# Finding the biaxial strain in the (110) plane that gives PbS (rock salt) the mean nearest-neighbour distance we want

Which biaxial strain in the (110) plane gives PbS (rock salt) a mean nearest-neighbour distance of 2.9841 Å, to within 0.0008 Å? We find out by calculating with r2SCAN in GPAW 26.7.0. We can only run calculations at -0.5, 0, +0.5 and +1 %, so those are the settings we have to work with.

Our first try is at −0.5 %, and it comes out at 2.9687 Å.

Right now we are too low. Here the physics helps: stretching a crystal usually moves its atoms apart. That points us to 0 %, which gives 2.9836 Å. We now hit 2.9841 Å within the tolerance, which finishes the search after two runs.